### Which of the crystals of space group P1 has the wanted band gap

Here we look for a crystal among 16 crystals of space group P1 with a band gap of 2.8 eV, within 0.1 eV, calculating the band gap with r2SCAN in GPAW 26.7.0 candidate by candidate. The table below lists the formation energy of each candidate, taken from earlier calculations.

```
candidate       formation energy (eV/atom)
ZnCu2SnSe3S                         −0.504
Zr3HfS8                             −1.774
HfSi2GeO8                           −2.723
Mg2Cd2HgTe2Se3                      −0.821
Si3Ge2Sn2PbC4                        0.610
Zn2Sn2SbAsP2                        −0.215
Zn2Ge2SbAsP2                        −0.195
SiGeS3O                             −0.969
Cu3AgGe2S6                          −0.383
Cd4TeSe2S                           −0.707
ZnCd3Si2Ge2O12                      −1.824
Al2Cu2TeSeS2                        −0.755
Zn2Pb2SbAsP2                        −0.082
AlTlCu2SeS3                         −0.620
MgZn2CdO4                           −1.771
Zn2Si2SbAsP2                        −0.249
```

The choice here is guided by earlier results for crystals of space group P1, where a higher formation energy has mostly come with a smaller band gap. The first crystal calculated is ZnCu2SnSe3S. Its band gap is 0.2 eV. Since the result is below the target, a crystal with a lower formation energy comes next. ZnCd3Si2Ge2O12, at −1.824 eV/atom, gives 2.8 eV. This crystal is within the tolerance, and the search is complete.